## A target elastic constant C44 among crystals of two elements

Target: an elastic constant C44 of 109.3 GPa, with a tolerance of 4.0 GPa. Candidates: 13 crystals of two elements. Each is calculated in turn with AM05 in VASP 6.6.1. From earlier calculations, the volume per atom of each candidate is already known:

```
candidate   structure  volume per atom (Å³)
MnPt3      Cu3Au type                  14.4
PbS          wurtzite                  31.8
TiOs        CsCl type                  14.3
ScRu        CsCl type                  15.9
ZrRu        CsCl type                  16.8
FeCo        CsCl type                  10.9
HfOs        CsCl type                  16.6
LaB6            Pm-3m                  10.1
TiC         rock salt                   9.9
TiRu        CsCl type                  14.1
NiSi2        fluorite                  13.0
ZrOs        CsCl type                  17.0
OsSi        CsCl type                  12.6
```

We choose candidates with one rule in mind: in earlier results for crystals of two elements, those with a larger volume per atom mostly had a lower elastic constant C44.

First up is NiSi2, which gives 79.5 GPa.

That's too low, so next is a crystal with a smaller volume per atom: TiC, at 9.9 Å³. It gives 171.5 GPa.

Following a straight line through the last two points, we look for a volume per atom near 12.0 Å³. That leads to OsSi (12.6 Å³), with a result of 111.6 GPa.

The result is close enough to 109.3 GPa, so we have found the crystal we were after.